## Selecting among crystals of space group R3m by maximum zone-centre phonon frequency without LO shift

Which of 9 crystals of space group R3m has a maximum zone-centre phonon frequency without LO shift of 353 cm⁻¹, within 10 cm⁻¹? To answer this, the candidates are calculated one at a time with MACE-MPA-0 in MACE 0.3.16. The following table collects known values. It lists the bulk modulus of each candidate, as found in earlier calculations.

| candidate | bulk modulus (GPa) |
|---|---|
| Zr3Sn2Pb5O15 | 112.3 |
| TaNb2AlCo8 | 220.7 |
| CdSnTeSe | 39.1 |
| Li2AlAuAs2 | 55.6 |
| Zn4HgSeS4 | 61.2 |
| NaAuBrCl | 22.9 |
| GaAuTe2 | 36.3 |
| NaScPBr | 36.1 |
| ZnAlSeN | 101.3 |

Earlier work on crystals of space group R3m gives a rule. A higher bulk modulus mostly means a higher maximum zone-centre phonon frequency without LO shift. The search follows this rule.

The first calculation is for GaAuTe2. Its maximum zone-centre phonon frequency without LO shift is 197 cm⁻¹. The value is too low. So the search moves to a higher bulk modulus. The next candidate is ZnAlSeN (101.3 GPa), which gives 549 cm⁻¹. On a straight line through the last two points, the target lies at a bulk modulus of about 65.1 GPa. Zn4HgSeS4, with 61.2 GPa, is nearest among those left. Its result is 310 cm⁻¹. The search ended without a match. From the results so far and the search rule, the wanted crystal should have a bulk modulus between 61.2 GPa and 101.3 GPa. None of the untried candidates lies in that range. The closest result was that of Zn4HgSeS4, with 310 cm⁻¹.